**Tuning NaBF4 (Cmcm) to a chosen band gap by varying the thickness of a film with (001) faces**

Using VASP with r2SCAN, we search for the thickness of a film with (001) faces at which NaBF4 (Cmcm) has a band gap of 8.594 eV, to within 0.020 eV. Runs can be done at 3.4, 6.9, 10.3 and 13.7 Å, but not at any setting in between or beyond.

Our starting point is 6.9 Å, which gives 8.846 eV. Since the result is too high and the direction is not yet known, we make a second run at 3.4 Å. The result is 8.586 eV. This lies within the tolerance, and we stop here after two runs.